A volume per atom of 11.36 Å³, within 0.02 Å³, was sought for Ni7Au (P4/mmm) by varying the biaxial strain in the (001) plane. All runs were performed with EAM in LAMMPS 22 Jul 2025. Results can be obtained at -4.5, -3, -1.5 and 0 %, and at no other settings.

A first run was made at 0 % and gave 11.60 Å³. Because stretching a crystal usually gives it more volume, a value that is too high indicates on which side the next setting should lie. Accordingly, -3 % was tried, with a result of 11.35 Å³. The value agrees with the target of 11.36 Å³ within the tolerance, and the search was therefore stopped after two runs. By interpolation between the runs, a value of exactly 11.36 Å³ would be reached at about -2.88 %.